Formation energy as a selection criterion for crystals that contain niobium

Candidates are drawn from 12 crystals that contain niobium, and for each in turn the formation energy is calculated with r2SCAN in GPAW. The aim is a value of -3.23 eV/atom, within 0.10 eV/atom.

The following table gives, for each candidate, the volume per atom as found in earlier calculations.

\begin{tabular}{lrr}
\hline
candidate & structure & volume per atom (Å³) \\
\hline
Ti2TaNbSi4 & Pmmm & 15.13 \\
ScNbO4 & P-4m2 & 10.54 \\
YNbO4 & P-4m2 & 11.41 \\
Nb3MoO8 & Cmmm & 11.68 \\
Ta2NbMoC2 & P3m1 & 13.53 \\
NbW3Si8 & P2/m & 13.74 \\
Ti2TaNbRu4 & P4/mmm & 15.15 \\
NbCo2Ir & P4/mmm & 12.88 \\
TaNbN2 & Pmm2 & 10.81 \\
NbRe3 & Cmmm & 15.44 \\
Nb2Mo2Se5S & Pm & 19.61 \\
TiNbSi2Ge2 & C2 & 15.13 \\
\hline
\end{tabular}

Within crystals that contain niobium, earlier work shows that a higher formation energy is mostly found together with a larger volume per atom, and candidates are chosen accordingly. The first calculation, for Ti2TaNbSi4, yields -0.43 eV/atom. The result exceeds the target. The next candidate is therefore TaNbN2, whose volume per atom is smaller at 10.81 Å³, and it yields -1.34 eV/atom. The value lies above the target, so ScNbO4, whose volume per atom of 10.54 Å³ is smaller, is calculated next, giving -3.25 eV/atom. With the target of -3.23 eV/atom met within the tolerance, the search ends here, after three runs, with this crystal.